We require a crystal, from 16 crystals of space group P4/nmm, whose elastic constant C11 is 141.4 GPa (tolerance 10.0 GPa). Each candidate is calculated in turn with SevenNet 0.13.0 at the SevenNet-0 level. The table below lists the mean nearest-neighbour distance of every candidate, as obtained in earlier calculations.

\begin{tabular}{lr}
\hline
candidate & mean nearest-neighbour distance (Å) \\
\hline
LaSnO & 2.614 \\
LaMnAs & 2.734 \\
NiPdPb & 2.708 \\
LaCrPO & 2.426 \\
BaSrHfSnO6 & 2.248 \\
Na2Ag2TeSe & 2.921 \\
LaHS & 2.624 \\
ThSbTe & 3.237 \\
PdIrGe & 2.432 \\
MgHgBi & 3.008 \\
NdHS & 2.599 \\
NbWC & 2.117 \\
InAuBi & 2.962 \\
ZrNbN2 & 2.203 \\
CoPdGe & 2.397 \\
TaNbN & 2.264 \\
\hline
\end{tabular}

For crystals of space group P4/nmm, previous results indicate that the elastic constant C11 is mostly lower where the mean nearest-neighbour distance is larger. The choice of the next candidate follows this trend. We began with NdHS, which gives 159.3 GPa. Since the value is too high, the search moves to a larger mean nearest-neighbour distance and takes LaHS (2.624 Å), which yields 139.0 GPa. That identifies the crystal sought. The search is complete after two runs.